We want the minimum direct gap of Ga2SeS (P6_3mc) to come to 2.39 eV, give or take 0.02 eV, and we look for the biaxial strain in the (0001) plane that does this. Each run is an HSE06@PBE calculation in GPAW. The crystal structures were relaxed beforehand with a different method, r2SCAN+D3(BJ). Our choice is restricted to -1.5, -1, -0.5 and 0 %, because these are the only settings at which a run can be done.

The first run, at 0 %, gives 2.13 eV.

The first run used a setting at one end of the range, and its value came out too low. That leaves only settings on one side, so the next run uses -1 %, which gives 2.38 eV.

This is close enough to 2.39 eV, so the search is complete after two runs.